We search 13 crystals that contain selenium for an effective electron mass of 0.157 mₑ, within 0.030 mₑ, calculating one candidate after another with PBEsol in the unnamed code.

Earlier calculations give the band gap of each candidate. The table below lists them.

```
candidate     structure  band gap (eV)
Th4SeS3O4          I4mm            0.8
GaCd2AgSe2S2       Fmm2            0.6
Mg2Cd2Se3S           Cm            1.4
LiGaSe2           I-42d            2.1
Mg2Zn2TeSe3         R3m            0.4
ScAgSe2           I-42d            1.5
Zn2BeSe2S          P3m1            1.9
Ag2SeC2SN2           Pm            1.9
Zn2TeSe             R3m            0.5
LiGa3As2Se2       P-4m2            0.7
MgCd3Te2Se2        P3m1            0.5
Al4HgAs4Se          R3m            1.0
Li2SeC2SN2           Pm            4.0
```

For crystals that contain selenium, earlier results point to a pattern: when the band gap is larger, the effective electron mass is mostly larger as well. We choose candidates with that in mind.

The first candidate is Li2SeC2SN2, and its effective electron mass comes out as 1.436 mₑ.

Too high. We move to a smaller band gap and take Al4HgAs4Se, with 1.0 eV, which gives 0.089 mₑ.

From the last two results, a straight line gives a band gap of about 1.2 eV. Closest among the rest is Mg2Cd2Se3S at 1.4 eV, which gives 0.140 mₑ.

The search stops with this crystal, since it is the one we were looking for.